Which pressure gives Y2Sc3AlN6 (C2/m) a lattice parameter b of 9.47 Å, within 0.01 Å? Calculations with r2SCAN, carried out in the unnamed plane-wave code, settle this. Runs can be carried out at 0, 5, 10 and 15 GPa, and at no other setting.

The first setting tried is 5 GPa. It gives 9.60 Å.

So far the value is too high. The relevant fact is that pressure usually shortens the lattice parameters. Accordingly, 10 GPa is tried next. Its result is 9.53 Å.

Fitting a straight line through the last two runs suggests about 14.3 GPa. At 15 GPa, the nearest available setting, the value is 9.47 Å.

This lies within the tolerance of the target, and the search ends.